Using SIESTA with AM05, candidates among 10 crystals of space group C222 are calculated one by one until one has a formation energy of -2.533 eV/atom, within 0.100 eV/atom.

The mean atomic mass, already known, is listed for each candidate:

| candidate | mean atomic mass (u) |
|---|---|
| MgZn2O3 | 34 |
| Ge2CO6 | 28 |
| Ti4GeSnO12 | 32 |
| AuHgSn8 | 135 |
| InSn | 117 |
| AuHgGe8 | 98 |
| Ge2SnO6 | 40 |
| TiGe2O6 | 32 |
| Zr2HfTiO8 | 45 |
| Al2Ga4P3N3 | 39 |

Choice of candidate uses a trend from earlier results: among crystals of space group C222, those with a higher mean atomic mass mostly have a higher formation energy.

Run 1 is Al2Ga4P3N3. Result: -0.509 eV/atom. The result is above target. Next comes Ti4GeSnO12, whose mean atomic mass is lower at 32 u, and it gives -2.502 eV/atom. It meets the target of -2.533 eV/atom. This is the crystal sought.